Calculations (r2SCAN, the unnamed code) are used to find at which shear strain ε_xy the band gap of GaP (zinc blende) equals 1.82 eV, to within 0.01 eV. Only the settings 0, +0.29, +0.57, +0.86, +1.14, +1.71 and +2 % are available for calculation.

A first run at 0 % gives 1.85 eV.

+0.86 % was chosen next, because the first run, made at one end of the range, had given a value that was too high and left settings on only one side. It gave 1.75 eV.

By a straight line through the two latest results, the target lies at about +0.26 %. The run at +0.29 %, nearest to it, gives 1.83 eV.

The result lies within the tolerance of the target, so the search was ended after three runs.

The table below lists each run described above, in the sequence in which it was made.

```
strain (%)  band gap (eV)
0                    1.85
0.86                 1.75
0.29                 1.83
```